Question for this entry: at which biaxial strain in the (110) plane does the density of SrNiCuAs2 (I-4m2) come to 6.75 g/cm³ (within 0.01 g/cm³)? I answer it with PBEsol runs in VASP. My runs have to be done at one of 0, +0.75, +1.5 and +2.25 %.

The first run, at 0 %, gives 6.77 g/cm³. So far the result is too high. I know that stretching a crystal usually lowers its density, so the next setting to try was +1.5 %. It gave 6.66 g/cm³. Target bracketed by 0 % and +1.5 %. Next run at +0.75 %, in between: 6.72 g/cm³. The search ends here. 6.75 g/cm³ lies between what 0 % and +0.75 % give, and there is nothing available between them. Both results are outside tolerance. Closest: 0 %, 6.77 g/cm³. Linear estimate for the target: about +0.30 %.